Finding the biaxial strain in the (001) plane that gives MnFe2 (Fmmm) the wanted maximum atomic spin moment

I want to find the biaxial strain in the (001) plane at which the maximum atomic spin moment of MnFe2 (Fmmm) reaches 2.049 μB, within 0.007 μB, using PBEsol calculations in FLEUR. The settings open to me are -4.5, -3, -1.5 and 0 %, and nothing else.

At 0 % the result is 2.067 μB. My starting point was already at the end of the range, and the result there was too high. That leaves only one direction to go, so the next run was -3 %, which gave 2.001 μB. The linear estimate from the last two runs is about -0.8 %. I used -1.5 %, the closest setting, and got 2.032 μB. Neither -1.5 % nor 0 % gets within tolerance of the target, although 2.049 μB lies between their results and they are adjacent settings. I note -1.5 % as the closest, with 2.032 μB. A straight line through both results crosses 2.049 μB at about -0.8 %.